## Finding the share of S replaced by As that gives MoTeS (R3m) the wanted lattice parameter a

Calculations with the unnamed plane-wave code at the rVV10 level are employed to determine the share of S replaced by As at which the lattice parameter a of MoTeS (R3m) equals 3.455 Å within 0.002 Å. Calculations are available only at 0, 8.33, 14.29 and 25 %, so the answer has to be drawn from these settings.

The first run, at 0 %, gives 3.408 Å.
A value that is too low at the very end of the range leaves only the settings on one side to be tried, and the search accordingly moved to 8.33 %, where the result was 3.427 Å.
Drawing a straight line through the last two points suggests roughly 20.6 %, so the run is made at the nearest setting, 25 %, which yields 3.455 Å.
This value is within the tolerance of the target, so no further runs were needed, and the search was complete after three runs.